### WSiO5 (I4mm): pressure required for a given lattice parameter c

This search determined the pressure at which the lattice parameter c of WSiO5 (I4mm) equalled 8.02 Å within 0.04 Å, using PBEsol in GPAW 26.7.0. Calculations could be carried out only at 0, 5, 10, 15 and 20 GPa.

A first calculation at 20 GPa yielded 7.80 Å. 10 GPa was tried next and gave 8.20 Å. It had been chosen because the value was too low and because pressure usually shortens the lattice parameters.

A straight line through the last two runs reached the target at about 14.5 GPa. The nearest available setting, 15 GPa, gave 8.00 Å. This was within the tolerance, and the search ended.